At which pressure does the elastic constant C11 of Ru (hcp) come to 627.01 GPa, within 2.00 GPa? I answered this with PBEsol calculations in Quantum ESPRESSO 7.5. The available settings are 0, 1.5, 3 and 4.5 GPa. No runs are possible between or beyond these values.

The search began at 3 GPa, with a result of 650.35 GPa. The value is too high, and one run alone does not show the direction. A second run at 0 GPa gave 627.86 GPa. Since this lies within the tolerance, no further runs were needed. The search took two runs in total.